Target: lattice parameter b of 7.47 Å for GaAs (wurtzite), within 0.03 Å. Setting to vary: share of As replaced by Sb. Calculations with r2SCAN in the unnamed plane-wave code. Settings are limited to 0, 25, 50, 75 and 100 %. Other values cannot be run.

Initial setting 25 %. Got 7.06 Å. Too low. Probe at 75 % to find the direction. It gives 7.35 Å. A line through the last two points hits the target near 96 %. Closest option is 100 %. Got 7.48 Å. Close enough to 7.47 Å. Search done after three runs.